### Locating a target volume per atom among crystals that contain gallium

Which of 14 crystals that contain gallium has a volume per atom of 24.64 Å³, within 0.70 Å³, was determined by calculating the volume per atom of the candidates one by one with r2SCAN+D4 in the unnamed plane-wave code. For each candidate, the mean atomic mass is already known and is given in the table below.

```
candidate	mean atomic mass (u)
GaIn2N3 (P3m1)	57
Ga2O3 (C2/m)	37
Ga8As4P3N (R3m)	60
AlGa2AsP2 (P3m1)	51
GaIn3BiAs3 (Amm2)	106
GaCuO2 (P3m1)	41
Al3GaAs2P2 (P-1)	45
AlGa3As2P2 (R3m)	56
InGaZnO4 (Imma)	45
Ga2O3 (R-3)	37
GaIn2As3 (P3m1)	87
GaIn2P3 (P3m1)	65
GaCdCuS3 (Cm)	57
GaIn2Sb3 (P3m1)	111
```

Earlier results for crystals that contain gallium show that those with a higher mean atomic mass mostly have a larger volume per atom. This trend was used to guide the choice of candidates. The calculation for Ga8As4P3N, chosen as the first candidate, yielded 19.96 Å³. A crystal with a higher mean atomic mass was required, since the result was too low. For GaIn2As3, with 87 u, the calculation yielded 26.29 Å³. This result is too high, so a crystal with a lower mean atomic mass was chosen next: GaIn2P3, whose mean atomic mass is 65 u. It gave 23.66 Å³. The search did not yield the wanted crystal. According to the rule followed and the results collected, its mean atomic mass should lie between 65 u and 87 u. No candidate that remains untried has a mean atomic mass in this interval. The closest result was obtained for GaIn2P3, for which 23.66 Å³ was computed.